Sought: the biaxial strain in the (001) plane at which CoNi2IrSi4 (Pm) has an in-plane stress of 3.9 GPa, within 0.7 GPa. Calculations with PBE in CP2K. Of all settings, only -2.4, -1.2, +1.2 and +2.4 % can be used for runs.

At +2.4 % the value is 6.7 GPa.

As more stretching needs more tensile stress, a value that is too high points to +1.2 %. That run gives 3.5 GPa.

That matches 3.9 GPa within tolerance, and the search stops here, after two runs.